This entry records a search over share of Se replaced by S for Na6ZnSe4 (P6_3mc). The target is a lattice parameter a of 8.9208 Å, within 0.0100 Å, and each run is an r2SCAN calculation in GPAW. The available runs cover 0, 25, 50, 87.5 and 100 % and nothing in between.

Starting at 50 %, I obtain 9.0753 Å.

The value is too high. With a single run I cannot tell the direction, so I make a second run at 25 %, which gives 9.2332 Å.

From a straight line through the last two runs I expect the target near 74 %, so I go to 87.5 %, the closest available. The result is 8.9244 Å.

That is within the tolerance, so I ended the search here after three runs.